Crystals that contain gallium: screening for a given band gap

I looked for a crystal among 9 crystals that contain gallium with a band gap of 2.8 eV, give or take 0.1 eV. Each candidate was calculated in turn with HSE06@PBE in GPAW 26.7.0. Before these calculations, the structures had been relaxed with r2SCAN+D3(BJ). I had the mean atomic mass for every candidate beforehand. Here it is:

| candidate | structure | mean atomic mass (u) |
|---|---|---|
| GaIn3Te4 | Pm | 116 |
| Ga6TeSe5 | Cm | 78 |
| GaN5O14 | I-4 | 18 |
| AlGa3B2N6 | Cm | 28 |
| Al7GaTe3Se3S2 | Pm | 59 |
| Ga3In3Te2Se4 | Cm | 94 |
| Ga3Te2S | C2/m | 83 |
| GaInS2 | P-6m2 | 62 |
| AlGaBN3 | Cm | 25 |

For crystals that contain gallium, earlier results point to a pattern: a higher mean atomic mass usually comes with a smaller band gap. That is what I went by here.

The search starts at GaInS2, whose band gap is 1.9 eV.

To bring the value up I chose AlGa3B2N6, with a lower mean atomic mass (28 u). It gives 2.8 eV.

This is the crystal I was looking for, so the search ends here.